**Finding a crystal with a set isotopically pure lattice thermal conductivity at 300 K among crystals of three elements**

We searched 9 crystals of three elements for an isotopically pure lattice thermal conductivity at 300 K of 12.91 W/(m K) within 0.90 W/(m K), running PET-OMAD-S in UPET 0.3.1 on one candidate at a time.

The table below lists the transverse speed of sound of each candidate from earlier calculations.

| candidate | structure | transverse speed of sound (km/s) |
|---|---|---|
| InTlS2 | R-3m | 1.89 |
| Al5Sb4As | R3m | 2.67 |
| CsScSe2 | R-3m | 2.26 |
| Cd2TeS | R3m | 1.56 |
| AlIn2As3 | Imm2 | 2.31 |
| In4As3P | P-43m | 2.23 |
| CsYSe2 | R-3m | 2.16 |
| ScPdSb | half-Heusler | 2.46 |
| ZnBeS2 | P3m1 | 3.64 |

Earlier results for crystals of three elements showed that those with a higher transverse speed of sound mostly had a higher isotopically pure lattice thermal conductivity at 300 K, and this guided the choice.

The search began with CsYSe2, at 2.59 W/(m K).

The value fell short of the target, so we moved to a higher transverse speed of sound and took Al5Sb4As (2.67 km/s), which gave 25.63 W/(m K).

A linear estimate from the last two results gave a transverse speed of sound of about 2.39 km/s. The closest remaining candidate was ScPdSb (2.46 km/s), which gave 12.90 W/(m K).

With this result the crystal was identified, and the search was complete.